Among 12 films that contain cadmium, we look for one whose electron affinity comes to 4.736 eV, allowing 0.060 eV. The electron affinity is obtained with PBE in GPAW 26.7.0, candidate by candidate. Values of the band gap, known from earlier calculations, are available for all candidates and are gathered below.

| candidate | crystal structure | film | band gap (eV) |
|---|---|---|---|
| Mg2ZnCdS4(11-20) | P3m1 | 8.1 Å | 2.59 |
| Mg2CdHgTe4(010) | Cm | 7.0 Å | 1.66 |
| BaCd2BiSb(11-20) | P3m1 | 7.4 Å | 0.26 |
| CdHgSeS(11-20) | – | 8 Å, Se at the surface | 1.05 |
| Zn2CdSeS2(100) | Imm2 | 8.0 Å | 1.84 |
| Zn4CdSe4S(100) | Imm2 | 8.2 Å | 1.80 |
| MnCdTe2(11-20) | P-3m1 | 8.5 Å | 0.21 |
| MgZn2CdO4(010) | Cm | 8.4 Å | 1.29 |
| CaCd2P2(11-20) | P-3m1 | 4.3 Å | 1.14 |
| CdPbTeS(11-20) | R3m | 4.3 Å | 2.16 |
| Cs2CdCl4(100) | I4/mmm | 5.4 Å | 3.52 |
| Cd2SeS(11-20) | R3m | 4.3 Å | 1.98 |

Within films that contain cadmium, earlier results show the electron affinity mostly falling as the band gap rises, so that a larger band gap points to a smaller electron affinity. This guides the selection.

For CdPbTeS(11-20), the first candidate, the calculation gives 3.127 eV. Below the target as it is, this result calls for a crystal with a smaller band gap. The choice falls on MnCdTe2(11-20), with 0.21 eV, which gives 4.753 eV. That matches the target of 4.736 eV within the tolerance, so this is the crystal that was looked for.